**Search over strain along [100] under uniaxial stress for a target minimum direct gap in BaSrTi2O6 (Amm2)**

For BaSrTi2O6 (Amm2), the goal is a minimum direct gap of 2.278 eV within 0.007 eV, and the strain along [100] under uniaxial stress that gives it is sought through rev-vdW-DF2 calculations in CP2K. The crystal structures had been relaxed with PBEsol before these calculations. The available settings were limited to -1, -0.5, 0, +0.5 and +1 %.

At 0 %, the first run yields 2.337 eV.
The result lies above the target. To find out which way to move, the next run is made at -1 %, which gives 2.417 eV.
Moving the wrong way, the value drifted from the target, so the search turns to +0.5 %, which gives 2.308 eV.
Drawing a straight line through the last two results puts the target at about +0.91 %. Of the available settings, +1 % is nearest, and it gives 2.282 eV.
Here the target of 2.278 eV is met within the tolerance, after four runs in total.